Setting the mean nearest-neighbour distance of Rb2BrCl (P4/mmm) by variation of biaxial strain in the (001) plane

The biaxial strain in the (001) plane giving a mean nearest-neighbour distance of 3.5004 Å ± 0.0050 Å for Rb2BrCl (P4/mmm) is sought. Runs are made with PBE in Quantum ESPRESSO. Calculations can be carried out at -1.5, 0, +1.5 and +3 % and at no other settings.

The search begins at 0 %, which gives 3.5306 Å. The value so far is too high. Since stretching a crystal usually moves its atoms apart, the next setting was taken on the side this indicates: -1.5 %, which gave 3.4994 Å.

This falls within the tolerance, so no further settings were tried. For exactly 3.5004 Å, interpolation between runs gives about -1.45 %.